Target: a bulk modulus of 13 GPa, within 2 GPa. Candidates: 12 crystals of space group Pm-3m. Each is calculated in turn with PBE+D3(BJ) in CP2K 2026.2.

Below is the mean nearest-neighbour distance for each candidate, as found in earlier calculations.

| candidate | mean nearest-neighbour distance (Å) |
|---|---|
| KLi3I4 | 3.1463 |
| K3LiI4 | 3.4082 |
| Sr3BiP | 3.1012 |
| Sr3BiAs | 3.1577 |
| Ca3PbO | 2.6206 |
| Ba3PbO | 2.9943 |
| Mg3ZnO4 | 2.1287 |
| Sn4As3P | 2.8558 |
| Sr3BiN | 2.8284 |
| Sn4AsP3 | 2.8051 |
| Sr3PbO | 2.8057 |
| Se | 2.7972 |

The choice is guided by earlier results for crystals of space group Pm-3m: where the mean nearest-neighbour distance is larger, the bulk modulus is mostly lower.

First: Sr3BiN. Result: 45 GPa. The last result is too high. A larger mean nearest-neighbour distance points to Sr3BiP (3.1012 Å), which gives 33 GPa. Too high. Next comes Sr3BiAs, with a larger mean nearest-neighbour distance of 3.1577 Å. Result: 30 GPa. The result exceeds the target, so a crystal with a larger mean nearest-neighbour distance follows. K3LiI4, with 3.4082 Å, gives 14 GPa. The result lies within the tolerance, so this is the crystal being sought.